### The density of GaCo (CsCl type) as a function of strain along [111] under uniaxial stress

At which strain along [111] under uniaxial stress does the density of GaCo (CsCl type) come to 9.14 g/cm³, within 0.01 g/cm³? I answered this with r2SCAN calculations in GPAW. The available settings are -1.6, -0.8, 0, +0.8 and +1.6 %. No runs are possible between or beyond these values.

The first run, at 0 %, gave 9.21 g/cm³. The value so far is too high. Since stretching a crystal usually lowers its density, I moved to +0.8 %, which gave 9.18 g/cm³. A linear estimate from the last two runs points to about +1.87 %. I used +1.6 %, the closest available setting, and it gave 9.14 g/cm³. Since this lies within the tolerance, no further runs were needed. The search took three runs in total.